### The lattice parameter b of AgAuPd2 (C2/m) as a function of pressure, and where it hits the target

At which pressure does the lattice parameter b of AgAuPd2 (C2/m) reach 2.8106 Å, within 0.0060 Å? We answer this with PET-OMat-S calculations in UPET 0.3.1. We can only run the calculations at 0, 5, 10 and 15 GPa.

The search opens with a run at 15 GPa, which gives 2.7759 Å. The current value is too low. From physics, pressure usually shortens the lattice parameters. That points us to 5 GPa, and the run gives 2.8268 Å. A linear estimate based on the last two runs gives 8.2 GPa. Next is 10 GPa, the closest available setting, with a result of 2.7989 Å. Neither 5 GPa nor 10 GPa gives a result within the tolerance, although the target of 2.8106 Å lies between them and they are neighbours. The better of the two is 10 GPa with 2.7989 Å. A straight line through both results crosses the target near 7.9 GPa.